## Crystals that contain sulfur selected by their band gap

Among 11 crystals that contain sulfur, we search for one whose band gap equals 0.977 eV to within 0.060 eV. Each candidate is calculated in turn with revPBE+D3(BJ) in Quantum ESPRESSO. The geometries were taken from an earlier relaxation with PBEsol.

The known mean atomic mass of each candidate is shown below.

| candidate | mean atomic mass (u) |
|---|---|
| Zn4SnS6 (Cc) | 52.1 |
| HgPbSeS (R3m) | 129.7 |
| Ga2CS (R3m) | 45.9 |
| Cd4Hg2SeS5 (P3m1) | 90.8 |
| AuBiS2 (Amm2) | 117.5 |
| Hg4Se3S (P-43m) | 133.9 |
| Cd3HgTe3S (Pm) | 119.1 |
| Au6AsPS6 (R3) | 105.7 |
| Zn3Cd2SeS4 (R3m) | 62.8 |
| Mg3Te2S (P-3m1) | 60.0 |
| CuAgS (Cmcm) | 67.8 |

Within crystals that contain sulfur, earlier results link a higher mean atomic mass to a smaller band gap in most cases, which offers a guide for the search.

A first calculation on Hg4Se3S yields 0.000 eV. This is too low, so a crystal with a lower mean atomic mass is chosen next: CuAgS, with a mean atomic mass of 67.8 u. It gives 0.204 eV. Since the value is too low, we move to a crystal with a lower mean atomic mass, namely Ga2CS at 45.9 u. Its result is 0.955 eV. This crystal is therefore the one being looked for, and the search stops.